In this search, the setting that changes is the share of As replaced by Sb, and the goal is a mean nearest-neighbour distance of 2.671 Å for Ta5As4 (I4/m), within 0.008 Å. All runs use PBEsol in the unnamed plane-wave code. The calculations can only be carried out at a fixed set of settings, namely 0, 25, 50, 75 and 100 %.

The search opens at 0 %, with a result of 2.637 Å. The first run already used a setting at one end of the available range, and its result came out too low. That leaves only settings on one side to try, so the next run uses 50 %. It gives 2.674 Å. The value now falls within the accepted range around the target, so the search is complete after two runs. Between the calculated points, the exact value of 2.671 Å would fall at roughly 45.9 %.